At which share of Ti replaced by Zr does the volume per atom of HfTi3Si3Ge (Pm) reach 15.64 Å³, within 0.10 Å³? Calculations with r2SCAN in the unnamed plane-wave code answer this. Only the values 0, 33.3, 66.7 and 100 % can be sampled in the calculations.

A first run at 66.7 % yields 17.08 Å³. The value is too high. A second run, at 33.3 %, is needed to see which way to go. It gives 16.38 Å³. The value moved toward the target but did not reach it. The next run goes further, to 0 %. It gives 15.61 Å³. This value is close enough to the target. The search is complete after three runs. Between the runs, an interpolation puts the exact value of 15.64 Å³ at about 1.3 %.